SiGe5Sn2 (I-42m): density as controlled by biaxial strain in the (001) plane

Using PBEsol in GPAW, the biaxial strain in the (001) plane was adjusted from run to run to bring the density of SiGe5Sn2 (I-42m) to 5.14 g/cm³, within 0.01 g/cm³. The available settings are limited to -2, -1, 0, +1 and +2 %.

A first calculation at 0 % returns 5.18 g/cm³.

The current value is too high, and stretching a crystal usually lowers its density. The search therefore continued with +2 %, which produced 5.06 g/cm³.

From a linear estimate the target should lie at roughly +0.7 %. The run is made at +1 %, the closest available setting, and returns 5.12 g/cm³.

The search ends without a match. The target of 5.14 g/cm³ lies between the results for 0 % and +1 %, which are neighbours among the available settings, yet both are outside the tolerance. +1 % comes closest with 5.12 g/cm³. Interpolating linearly gives roughly +0.7 %.

Below is a complete list of the runs described in this section, in chronological order.

```
strain (%)  density (g/cm³)
0                      5.18
2                      5.06
1                      5.12
```